Search among films that contain oxygen for a target surface energy

This search looked for a surface energy of 1.6 J/m², within 0.1 J/m², among 11 films that contain oxygen. The surface energy was computed candidate by candidate with rigid-ion Morse in LAMMPS.

The mean nearest-neighbour distance of each candidate was known from earlier calculations and is listed below.

```
candidate       crystal structure    film  mean nearest-neighbour distance (Å)
TiO2(001)                  rutile   7.4 Å                                 1.85
SnSiO4(010)                  Cmmm   6.4 Å                                 1.81
MnNiO2(110)                P4/mmm   6.5 Å                                 2.12
MgZnO2(010)                    Cm   8.2 Å                                 1.94
MgO(001)                    Pm-3n   9.4 Å                                 1.95
MgZn3O4(11-20)               P3m1   4.8 Å                                 1.93
SrO(110)                rock salt   3.6 Å                                 2.46
MgTi2O5(001)                 Cmcm  15.2 Å                                 1.86
Al2SiGeO7(010)                 Cm   7.8 Å                                 1.70
BaSr4O5(010)                 Immm   7.8 Å                                 2.58
TiSiO4(100)                  Cmmm  15.7 Å                                 1.80
```

The choice of candidates followed a trend seen in earlier results for films that contain oxygen: where the mean nearest-neighbour distance was larger, the surface energy was mostly lower.

The search began with TiO2(001), which gave 2.3 J/m². Since the value exceeded the target, MnNiO2(110) was chosen for its larger mean nearest-neighbour distance of 2.12 Å. Its result was 1.0 J/m². A straight line through the last two results put the target at a mean nearest-neighbour distance of about 2.00 Å. Of the remaining candidates, MgO(001) came nearest (1.95 Å) and gave 1.6 J/m². It matched 1.6 J/m² within the tolerance, which identified it as the crystal looked for. The search took three runs.